### Biaxial strain in the (11-20) plane and the strain normal to the plane of TiMo3 (R-3m)

Search for the biaxial strain in the (11-20) plane that brings the strain normal to the plane of TiMo3 (R-3m) to 3.597 %, within 0.300 %. The values are calculated with r2SCAN in VASP. Only the following settings are available: -3, -1.5, +1.5 and +3 %.

Start at +1.5 %. Result: −1.469 %. Because a crystal that is stretched in a plane usually gets thinner across it and the current value is too low, the next setting to try is −1.5 %. This yields 1.554 %.

By a linear estimate the target lies near −3.5 %. The nearest setting available is −3 %. Result: 3.431 %. That meets the tolerance, and the search stops after three runs.